At what strain along [11-20] under uniaxial stress does AlGa2AsN2 (P3m1) have a volume per atom of 14.47 Å³, within 0.01 Å³? Calculations with MACE-MPA-0 in MACE 0.3.16 answer this. Of all possible settings, only 0, +1.2, +2.4 and +3.6 % are covered by calculations.

The search begins at 0 %, with a result of 14.39 Å³.

It is known that stretching a crystal usually gives it more volume. With the current value too low, the next run uses +2.4 % and yields 14.55 Å³.

The last two runs, joined by a straight line, point to roughly +1.2 %. +1.2 % is the closest setting available and yields 14.47 Å³.

With that, the result lies within the tolerance, and the search stops after three runs.